At which strain along [100] under uniaxial stress does the volume per atom of Ta2O5 (Cmmm) reach 14.19 Å³, within 0.02 Å³? Calculations with PBE in the unnamed code answer this. Calculations are available only at the following settings: -3, -1.5, 0, +1.5 and +3 %.

The search begins at 0 %, with a result of 14.10 Å³.

So far the result is too low. It is known that stretching a crystal usually gives it more volume. The search therefore continues with +1.5 % and obtains 14.19 Å³. This lies within the tolerance of the target, so the search ends after two runs.